The aim is to find, among 12 crystals of four elements, one with a formation energy of -2.89 eV/atom, within 0.10 eV/atom. Candidates are calculated one by one with MACE-MPA-0 in MACE.

From earlier calculations, the mean nearest-neighbour distance is known for every candidate:

| candidate | structure | mean nearest-neighbour distance (Å) |
|---|---|---|
| TiWSi2Ge2 | P4mm | 2.657 |
| ZrTiGe2O8 | Immm | 1.950 |
| RbSn2As3O12 | R-3 | 1.822 |
| Li4GaIn2Bi | R-3m | 2.879 |
| ZnCdFeNi | Pmm2 | 2.608 |
| Ba2AlOsS6 | Fm-3m | 2.593 |
| Sc2Ta2GaAs | F222 | 2.713 |
| DyZnPO | R-3m | 2.329 |
| SnSb2Te2S2 | I-4m2 | 2.870 |
| Sc4InBN6 | P3m1 | 1.980 |
| Si3Ge2PbC2 | Cm | 2.134 |
| YInSi2O7 | C2 | 1.748 |

In earlier results for crystals of four elements, mean nearest-neighbour distance and formation energy mostly rise together. A candidate with a larger mean nearest-neighbour distance is therefore expected to have a higher formation energy. The search starts with Sc4InBN6, which gives -1.06 eV/atom. Above the target. YInSi2O7 has a smaller mean nearest-neighbour distance, 1.748 Å, and gives -2.89 eV/atom. The result lies within the tolerance, so this is the crystal being sought.